Which of 11 crystals of three elements has a maximum zone-centre phonon frequency without LO shift of 300 cm⁻¹, within 20 cm⁻¹? To answer this, we calculate the maximum zone-centre phonon frequency without LO shift of one candidate after another with SevenNet-0+D3(BJ) in SevenNet 0.13.0.

Earlier calculations provide the mean nearest-neighbour distance for every candidate. These values are collected below.

```
candidate  structure  mean nearest-neighbour distance (Å)
PtSn2S6         C2/m                               2.4691
ZnCdBr4         C2/m                               2.6689
In4Sb3P        P-4m2                               2.7379
Hf5SiN8        F-43m                               1.9892
SrIF          P4/nmm                               2.8135
In3As2P        I-4m2                               2.5960
YAlO3         I4/mcm                               1.9706
HfGeO4        I4_1/a                               1.8455
ZnCd2O3         Imm2                               2.0652
YNbO4          P-4m2                               2.1588
Th2SN2        I4/mmm                               2.5302
```

For crystals of three elements, earlier results indicate that the maximum zone-centre phonon frequency without LO shift is mostly lower where the mean nearest-neighbour distance is larger. The choice of candidate is guided accordingly.

For Th2SN2, the first candidate, the maximum zone-centre phonon frequency without LO shift is found to be 592 cm⁻¹. The result exceeds the target. We therefore turn to SrIF, whose mean nearest-neighbour distance is larger at 2.8135 Å, and obtain 261 cm⁻¹. A linear estimate from the last two results places the target near a mean nearest-neighbour distance of 2.7801 Å. The closest remaining candidate is In4Sb3P, with 2.7379 Å. It yields 269 cm⁻¹. As the result is too low, we proceed to ZnCdBr4, whose mean nearest-neighbour distance of 2.6689 Å is smaller. The calculation gives 167 cm⁻¹. The result for ZnCdBr4 does not follow the expected tendency, moving away from the target. We conclude that the mean nearest-neighbour distance is not all that counts and carry on. Since the value is too low, the next candidate should have a smaller mean nearest-neighbour distance. We choose In3As2P (2.5960 Å), which gives 302 cm⁻¹. The result matches the target of 300 cm⁻¹ within the tolerance, so this is the crystal we were looking for.